### Locating a crystal of required formation energy among crystals of space group Cm

A crystal is sought among 14 crystals of space group Cm whose formation energy lies within 0.0900 eV/atom of -0.6791 eV/atom. The candidates are calculated in turn with PBE, run in SIESTA 5.4.2.

The table below gives the volume per atom of every candidate, taken from earlier calculations.

| candidate | volume per atom (Å³) |
|---|---|
| TaVSi2Ge2 | 14.9 |
| FeCoNi2Si8 | 13.2 |
| Hg2SeS | 28.0 |
| AlGa3Sb2As2 | 27.2 |
| AlGa3As2N2 | 17.5 |
| Al2In3Sb2P3 | 27.9 |
| Hf2Ti2CN3 | 11.0 |
| Lu2AlGaO6 | 13.1 |
| Zn4Se3S | 23.2 |
| Zn2SeS | 21.7 |
| AlGaInSb3 | 32.4 |
| Cd2SeS | 27.5 |
| Mg5CdO6 | 13.1 |
| CoNi2IrSi8 | 13.9 |

The choice is guided by a trend seen in earlier results for crystals of space group Cm: where the volume per atom is larger, the formation energy is mostly higher. The calculation for AlGaInSb3, the first candidate, gives a formation energy of -0.1545 eV/atom. Since the value exceeds the target, we turn to a crystal with a smaller volume per atom, Hg2SeS (28.0 Å³). Its result is -0.4028 eV/atom. The last two points, taken on a straight line, give about 23.1 Å³ as the volume per atom for the target. The nearest remaining crystal is Zn4Se3S, at 23.2 Å³, and it yields -0.6856 eV/atom. The search ends here after three runs: this crystal meets the target.